Find the biaxial strain in the (10-10) plane for which the volume per atom of MgZn5O6 (P3m1) equals 11.81 Å³, within 0.03 Å³. The calculations use PET-OMAD-S and run in UPET. The allowed settings are -3, -1.5, 0, +1.5 and +3 %. We cannot run a calculation at any other setting.

The first setting is +3 %. The value there is 12.13 Å³.

We have a value that is too high. It is known that stretching a crystal usually gives it more volume. This points to 0 % as the next setting. That run gives 11.83 Å³. The target of 11.81 Å³ is reached within the tolerance. The search ends after two runs.